## Looking through crystals of space group C2 for a given band gap

The task is to find, among 15 crystals of space group C2, one with a band gap of 4.0 eV (within 0.2 eV). Candidates are calculated one by one using PBE in GPAW 26.7.0. Before the calculations, each structure was relaxed with PBEsol. The mean atomic mass of every candidate is already known and listed below.

| candidate | mean atomic mass (u) |
|---|---|
| Zn2BeHgTe4 | 106.35 |
| HfTi2O6 | 41.14 |
| MgHgSnSe2S2 | 80.81 |
| LaScSi2O7 | 32.00 |
| VInAs | 80.23 |
| AlIn4As3N2 | 73.90 |
| Si3GeO8 | 23.74 |
| ZnGa2Te2Se2 | 88.28 |
| Zr2HfTiS4O4 | 50.09 |
| Si3PbO8 | 34.95 |
| Si3SnO8 | 27.58 |
| LuYSi2O7 | 39.28 |
| ZrSi5Ge6 | 55.62 |
| Zr2Hf3SnO2 | 108.58 |
| ZnCrSi | 48.49 |

In earlier results for crystals of space group C2, the band gap was mostly smaller where the mean atomic mass was higher. This helps decide which candidate to try.

First up is LuYSi2O7, with a band gap of 4.9 eV.

Since the result is too high, we turn to Zr2HfTiS4O4, which has a higher mean atomic mass (50.09 u). It gives 0.6 eV.

Drawing a straight line through the last two results, the target should lie near a mean atomic mass of 41.54 u. The closest remaining candidate is HfTi2O6 (41.14 u), which gave 3.9 eV.

Found it after three runs. The search ends.